**Matching a target ionisation energy within films that contain germanium**

Question: which of 12 films that contain germanium reaches an ionisation energy of 5.76 eV, within 0.06 eV? I answer it one calculation at a time, with LDA in GPAW 26.7.0. I relaxed all crystal structures with PBE before these calculations.

Each candidate's band gap, taken from earlier calculations, is shown below.

| candidate | crystal structure | film | band gap (eV) |
|---|---|---|---|
| Si2GeN4(010) | P2_1/m | 7.5 Å | 0.892 |
| Si3GeSn2C4(11-20) | P3m1 | 3.4 Å | 0.829 |
| Ge2N2O(010) | Cmc2_1 | 11.7 Å | 1.679 |
| SrCdGeTe4(100) | – | 13 Å, Te at the surface | 0.537 |
| SiGe(010) | Amm2 | 13.9 Å, H-capped | 0.758 |
| BeGeAsP(11-20) | R3m | 3.8 Å | 1.132 |
| Sr3Cd3Ge3Te8Se4(100) | – | 13 Å, Se at the surface | 0.667 |
| SiGe2Pb(100) | Pmn2_1 | 8.4 Å | 0.202 |
| GeTe(001) | Pnma | 8.5 Å | 0.675 |
| Sr3Cd3Ge3Te8S4(100) | – | 13 Å, S at the surface | 0.724 |
| GeSn(110) | zinc blende | 11.0 Å, H-capped | 0.198 |
| ZnGeP2(110) | I-42d | 3.9 Å | 1.267 |

Previous results for films that contain germanium link band gap and ionisation energy. Those with a larger band gap mostly have a higher ionisation energy, and I choose on that basis.

I start with GeTe(001). Its ionisation energy comes out at 4.78 eV.

That is below the target. Next is ZnGeP2(110), with a larger band gap of 1.267 eV. Result: 5.91 eV.

The last two results, joined by a straight line, point to a band gap of about 1.188 eV. I pick BeGeAsP(11-20), at 1.132 eV, and get 5.77 eV.

That matches 5.76 eV, so the search ends here.